Determination of the pressure at which BeSO4 (I-4) attains a target lattice parameter a

The pressure at which the lattice parameter a of BeSO4 (I-4) reaches 4.268 Å, within 0.030 Å, was sought by calculations at the PBEsol level with Quantum ESPRESSO. Runs are available at 0, 4, 8, 12 and 16 GPa only.

The starting point was 0 GPa, for which 4.523 Å was found. So far the result is too high. It is known that pressure usually shortens the lattice parameters. Accordingly, 8 GPa is chosen as the next setting, and 4.106 Å is obtained. Drawing a straight line through the last two points yields about 4.9 GPa for the target. The next run was therefore performed at 4 GPa, giving 4.281 Å. The target of 4.268 Å is thus met within the tolerance, and the search is ended after three runs.